Task: find the pressure at which In3Ni2 (P-3m1) has a mean nearest-neighbour distance of 2.574 Å (tolerance 0.002 Å). Method: LDA, in CP2K. Restriction: the setting is limited to 0, 3, 6 and 9 GPa.

The first run is at 0 GPa and gives 2.589 Å. The value is too high. Given that pressure usually brings the atoms closer together, the appropriate next setting is 6 GPa. The run with 6 GPa gives 2.562 Å. A straight line through the last two runs reaches the target at about 3.3 GPa. The nearest available setting is 3 GPa, which gives 2.575 Å. That meets the target of 2.574 Å within the tolerance, so no further run is needed.